This entry determines, by TPSS calculations in VASP 6.6.1, the biaxial strain in the (0001) plane at which CdHgSeS (P3m1) attains a volume per atom of 27.91 Å³ within 0.04 Å³. I can only run calculations at the following settings: -2.4, -1.6, -0.8 and 0 %.

Beginning with 0 %, I get 28.41 Å³.

So far the result is too high. It is known that stretching a crystal usually gives it more volume. This points me to -1.6 %, and that run gives 27.91 Å³.

The result falls inside the tolerance, and I stop the search at this point.